Task: find which of 15 crystals of space group Imm2 that contain phosphorus has a minimum optical phonon frequency of 78.1 cm⁻¹, within 5.0 cm⁻¹. Minimum optical phonon frequency calculated one candidate at a time with PET-MAD-S 1.6 in UPET. From earlier calculations, mean nearest-neighbour distance is already available for each candidate:

| candidate | mean nearest-neighbour distance (Å) |
|---|---|
| B3As2P | 1.9992 |
| In3SbAsP | 2.6457 |
| Al5As2P3 | 2.3881 |
| Ga2BP3 | 2.1103 |
| AlB2PN2 | 1.5980 |
| Ga5Sb2As2P | 2.4598 |
| Al6InAs6P | 2.4581 |
| Ga2InAsP2 | 2.4234 |
| AlGa4P5 | 2.3598 |
| Nb2AsP | 2.5615 |
| Ga5As4P | 2.4197 |
| Al3GaInP5 | 2.3903 |
| NbVP2 | 2.4411 |
| In5SbAs2P2 | 2.6256 |
| Al2BAsP2 | 2.2340 |

The choice of candidates relies on earlier results for crystals of space group Imm2 that contain phosphorus, in which a larger mean nearest-neighbour distance has mostly come with a lower minimum optical phonon frequency.

Start with Al6InAs6P: 48.8 cm⁻¹. To bring the result up, AlGa4P5 is calculated next, with a smaller mean nearest-neighbour distance of 2.3598 Å. It gives 80.7 cm⁻¹. That meets the target of 78.1 cm⁻¹, so this crystal is the one looked for. Stopped after two runs.